We want to know at which biaxial strain in the (11-20) plane the Fermi velocity of CrN (WC type) comes to 3.305 ×10⁵ m/s, allowing a deviation of 0.007 ×10⁵ m/s. Calculations with PBE in SIESTA 5.4.2 give the answer. The runs can only be made at the following settings: -2.4, -1.2, 0, +1.2 and +2.4 %.

As a starting point, we take 0 %. The result is 3.345 ×10⁵ m/s. The value is above the target. With only one run, the direction is not yet known, so we try −2.4 % next, which gives 3.396 ×10⁵ m/s. A linear estimate from the last two runs puts the target near +1.9 %. The nearest setting we can use is +2.4 %. It gives 3.285 ×10⁵ m/s. The last two runs define a straight line, which crosses the target at about +1.5 %. At +1.2 %, the nearest available setting, the result is 3.318 ×10⁵ m/s. The target 3.305 ×10⁵ m/s lies between the results for +1.2 % and +2.4 %, which are neighbouring settings, but neither result is within the tolerance. The closest is +1.2 %, with 3.318 ×10⁵ m/s. A straight line between the two results reaches the target at about +1.7 %.

The table below lists all the runs described above, in the order in which they were carried out.

```
strain (%)  mean Fermi velocity (×10⁵ m/s)
0                                    3.345
−2.4                                 3.396
2.4                                  3.285
1.2                                  3.318
```